Question: which of 10 crystals that contain lead reaches a Young's modulus of 54 GPa, within 6 GPa? I compute candidates one by one using PBEsol in VASP 6.6.1.

The table below lists the volume per atom of every candidate, taken from earlier calculations.

```
candidate           volume per atom (Å³)
MgPbSe2 (P4/mmm)                  25.007
Sr3PbSe4 (Pm-3m)                  29.569
SrPb (P4/mmm)                     32.615
LaAgPb2 (P4/nmm)                  26.675
Ba2ZrPbO6 (P4/mmm)                15.175
SnPb2SeS2 (P-3m1)                 25.877
Y3PbC (Pm-3m)                     22.898
CsPbI3 (P4/mbm)                   47.163
BaGe2PbO6 (Fm-3m)                 11.639
Ga2PbH2 (P-3m1)                   15.013
```

I rely on a trend from earlier results for crystals that contain lead: those whose volume per atom is larger mostly have a Young's modulus that is lower.

Starting with MgPbSe2, I obtain 82 GPa. Too high. I pick Sr3PbSe4, with a larger volume per atom of 29.569 Å³, and get 69 GPa. A linear estimate places the target at about 34.833 Å³ in volume per atom. Among the remaining crystals, SrPb (32.615 Å³) is nearest. Its result is 51 GPa. This crystal meets the target, which ends the search after three runs.